### Exercise: matching a maximum gap near the Fermi level within a set of point defects in crystals that contain zinc

Suppose a maximum gap near the Fermi level of 0.364 eV is required, within 0.020 eV. Which of 9 point defects in crystals that contain zinc provides it? We calculate candidates one at a time, using CP2K with PBEsol.

For each candidate, the change in volume per atom from earlier calculations is listed here.

| candidate | crystal structure | defect | change in volume (%) |
|---|---|---|---|
| NaZnAs | P4/nmm | 25% Te, +2.25% biaxial strain in the (001) plane | 2.971 |
| Zn2CdSe3 | P3m1 | In-doped, cell of 24 atoms | 1.446 |
| ZnSnP2 | I-42d | Lu-doped, cell of 40 atoms | 0.375 |
| MgZnO2 | P-4m2 | 25% In, +2% biaxial strain in the (001) plane | 4.932 |
| ZnCdSeS | R3m | B-doped, cell of 32 atoms | 2.497 |
| ZnTe | zinc blende | 12.5% Cl | -0.766 |
| Sr2ZnCu2S2O2 | I4/mmm | 10% Cl | 4.960 |
| Ba3ZnN2O | P4/mmm | As-doped, cell of 28 atoms | 4.891 |
| Zn2TeSe | P-4m2 | 25% Sb | -0.270 |

For point defects in crystals that contain zinc, a larger change in volume per atom mostly goes with a larger maximum gap near the Fermi level, as earlier results show. We use this to choose.

A first calculation on Lu-doped ZnSnP2 returns 0.855 eV. To bring the result down, the search picks a crystal with a smaller change in volume per atom: ZnTe with 12.5% Cl (-0.766 %). It gives 0.358 eV. Since this crystal meets the target, the search is complete after two runs.